# Finding the pressure that gives Cu2HgSiS4 (I-42m) the wanted minimum direct gap

The question here is at which pressure the minimum direct gap of Cu2HgSiS4 (I-42m) reaches 1.630 eV, within 0.010 eV. We answer it with r2SCANh calculations in VASP 6.6.1. Before these calculations, all structures were relaxed with HSE06. Only a fixed set of settings is available for runs, namely 0, 2, 4, 6 and 8 GPa.

At 0 GPa, the first calculation gives 1.403 eV. With the first run at one end of the range and its value too low, the remaining choices all lie on one side. Running 2 GPa gives 1.490 eV.

From a straight line through the last two points, the target should be at roughly 5.2 GPa. At 6 GPa, the nearest setting, we get 1.634 eV. That lands within the tolerance, so we are done after three runs.